For YN (rock salt), we search for the strain along [110] under uniaxial stress that brings the mean nearest-neighbour distance to 2.422 Å, allowing a deviation of 0.003 Å. All runs use PBEsol in ABINIT. Only the following settings are available for runs: -4.5, -3, -1.5 and 0 %.

A first calculation at 0 % yields 2.428 Å. The value so far is too high. Since stretching a crystal usually moves its atoms apart, the next setting should be −3 %. The run at −3 % gives 2.401 Å. Since the target falls between the values at −3 % and 0 %, the next run is at −1.5 %, in between. The result is 2.414 Å. Between −1.5 % and 0 %, which are adjacent settings, the result crosses the target of 2.422 Å. Neither of them is within the tolerance, however. Of the two, 0 % comes closest with 2.428 Å. Drawing a straight line between the two results, we would expect the target at about −0.6 %.

For reference, all runs are collected in the following table in the order they were made.

| strain (%) | mean nearest-neighbour distance (Å) |
|---|---|
| 0 | 2.428 |
| −3 | 2.401 |
| −1.5 | 2.414 |